The density of crystals of space group P-4m2 and the search for a specified value

Calculations with r2SCAN, performed in VASP for one candidate at a time, are used to find which of 13 crystals of space group P-4m2 has a density of 5.50 g/cm³ to within 0.10 g/cm³.

For all candidates, the mean atomic mass is available in advance, as shown below.

| candidate | mean atomic mass (u) |
|---|---|
| TaBiO4 | 75.65 |
| GaIn5As6 | 91.11 |
| In2PN | 68.66 |
| Al2PN | 24.74 |
| GeSn2Pb | 129.31 |
| CsRb3Ag2Bi2F12 | 62.55 |
| BaSr3Ca2Mo2O12 | 43.21 |
| InB3P4 | 33.89 |
| Al7GaAs8 | 53.62 |
| AlAgS2 | 49.74 |
| HgPbSe2 | 141.43 |
| SiGe2Sn | 73.01 |
| Ga2PN | 46.11 |

Among crystals of space group P-4m2, a higher mean atomic mass has in earlier results mostly gone with a higher density, and the selection is guided accordingly. For SiGe2Sn, the first candidate, the density comes out as 4.88 g/cm³. This is too low, so a crystal with a higher mean atomic mass is taken next. The choice is GaIn5As6, with a mean atomic mass of 91.11 u, and it gives 5.50 g/cm³. This result matches the target within the tolerance, so the crystal is the one being looked for. The search required two runs.